# Searching among crystals with the rock-salt structure for a crystal with a set elastic constant C44

The task is to find, among 9 crystals with the rock-salt structure, one with an elastic constant C44 of 38.86 GPa to within 2.00 GPa. I run PBE in SIESTA for one candidate after another. The table gives the mean nearest-neighbour distance of each candidate, taken from earlier calculations.

```
candidate  mean nearest-neighbour distance (Å)
YSb                                     3.1004
MoC                                     2.1871
TiP                                     2.5000
NbN                                     2.2149
YAs                                     2.9134
SnTe                                    3.2144
ZrP                                     2.6439
KF                                      2.7059
SnSe                                    3.0500
```

The choice follows what earlier results show for crystals with the rock-salt structure, namely that the elastic constant C44 tends to fall as the mean nearest-neighbour distance rises.

1. I start with NbN, which gives 74.62 GPa.
2. That is too high, so I take a crystal with a larger mean nearest-neighbour distance next: ZrP, whose mean nearest-neighbour distance is 2.6439 Å. It gives 50.51 GPa.
3. A linear estimate from the last two results gives a mean nearest-neighbour distance of roughly 2.8512 Å. The closest remaining candidate is YAs (2.9134 Å), which yields 40.24 GPa.

With this crystal the search is complete after three runs.